Which of these 11 crystals that contain silicon has a minimum direct gap of 0.536 eV, within 0.100 eV? The minimum direct gap is calculated with r2SCAN+rVV10 in the unnamed code, one candidate at a time. Each crystal structure had first been relaxed with PBEsol, and these calculations build on that. The mean atomic mass of each candidate is already known and listed below.

| candidate | mean atomic mass (u) |
|---|---|
| HfSi4GeN8 (Pm) | 34 |
| SiGeN2O (P2_1) | 29 |
| Si5Ge3 (Cm) | 45 |
| SiGe2SnO8 (P-1) | 35 |
| HfSi4PbN8 (Pm) | 44 |
| Si2Ge (Cm) | 43 |
| ZrHfSi4N8 (Pm) | 35 |
| HfSi4CN8 (Pm) | 30 |
| HfSiGe2O8 (Pm) | 40 |
| SiGe9 (R3m) | 68 |
| HfTiSi4N8 (Pm) | 32 |

For crystals that contain silicon, earlier results point to a simple pattern: the mean atomic mass and the minimum direct gap tend to move in opposite directions. A higher mean atomic mass mostly means a smaller minimum direct gap, and the choice follows from that. Starting with HfSi4CN8, the calculation gives 2.299 eV. That is too high, so the next candidate has a higher mean atomic mass: Si5Ge3, with 45 u. It gives 0.966 eV. That is above the target. Next comes SiGe9, with a higher mean atomic mass of 68 u, and it gives 0.514 eV. This crystal is within the tolerance, and the search is complete.